The question here is at which biaxial strain in the (11-20) plane the minimum direct gap of GaAlN2 (R-3m) comes within 0.020 eV of 2.798 eV. I answered it with PBEsol calculations in FLEUR. My runs can be set up at -1, 0, +1 and +2 % and nowhere else.

My first run was at +1 %, and the result is 2.625 eV.

This is below the target. To learn which way to go, I made a second run at -1 % and obtained 2.865 eV.

A straight line through the two latest runs points to about -0.4 %. The nearest available setting is 0 %, where I obtained 2.785 eV.

That result lies close enough to the target of 2.798 eV, and the search stops after three runs.